This section searches 11 crystals that contain carbon for one with an electron–phonon coupling constant of 0.50 within 0.02. Each candidate's electron–phonon coupling constant is calculated in turn with PBEsol, using the unnamed code. The candidates and their Drude plasma energy, as obtained in earlier calculations, are tabulated below.

| candidate | Drude plasma energy (eV) |
|---|---|
| NbW2CN2 (Amm2) | 4.3 |
| TaNb2C3 (P-3m1) | 7.2 |
| Ta2WCN2 (P-6m2) | 2.3 |
| Ti2CN (P4/mmm) | 5.9 |
| ZrTiC (R3m) | 3.6 |
| Ta2NbC3 (I4/mmm) | 7.0 |
| ZrHfC (R3m) | 4.0 |
| ZrTaCN (P3m1) | 4.1 |
| Ta2NbCN2 (Pm) | 3.6 |
| ZrTa2C3 (P-3m1) | 6.3 |
| Hf2NbC2N (P3m1) | 4.8 |

For crystals that contain carbon, previous results indicate that the electron–phonon coupling constant is mostly larger where the Drude plasma energy is higher, and the search makes use of this.

1. First to be calculated is Ta2NbCN2, with an electron–phonon coupling constant of 0.32.
2. With the value below the target, a candidate with a higher Drude plasma energy is needed, and Hf2NbC2N (4.8 eV) gives 0.77.
3. A straight line through the two most recent results gives an estimated Drude plasma energy of 4.1 eV for the target. ZrTaCN, whose Drude plasma energy of 4.1 eV is the nearest available, gives 0.33.
4. Linear estimate from the last two results: Drude plasma energy about 4.4 eV. Closest remaining candidate: NbW2CN2, at 4.3 eV. Result: 0.53.

No crystal meeting the requirement was identified. The results gathered so far, together with the selection rule, indicate a Drude plasma energy in the range 4.1 eV to 4.3 eV. There is no untried candidate in that range. Of the crystals examined, NbW2CN2 came nearest, at 0.53.